For BaTiO3 (R3m), the pressure is varied until the band gap comes to 2.089 eV within 0.020 eV. Runs use SIESTA 5.4.2 with PW91. Only the settings 0, 2.5, 5 and 7.5 GPa are available for runs.

The search starts at 0 GPa with a result of 2.472 eV. Result of the first run, at the edge of the range: too high. The search therefore moves to the only side left and runs 5 GPa, obtaining 2.216 eV. The linear estimate from the last two runs is about 7.5 GPa. The next run uses the nearest available setting, 7.5 GPa, and gives 2.082 eV. This is within the tolerance, so the search ends.